Calculations with PBE in VASP 6.6.1 were used to find the strain along [001] under uniaxial stress that brings the density of Al2Ga2GeO8 (C2/m) to 4.570 g/cm³ within 0.005 g/cm³. Within this data set, the setting takes the values -2.4, -1.2, 0, +1.2 and +2.4 % only.

The first run, at 0 %, gives 4.614 g/cm³. The value obtained so far is too high, and stretching a crystal usually lowers its density. The search therefore moved to +2.4 %, where the result is 4.567 g/cm³. With this result inside the tolerance, the search is complete. It required two runs.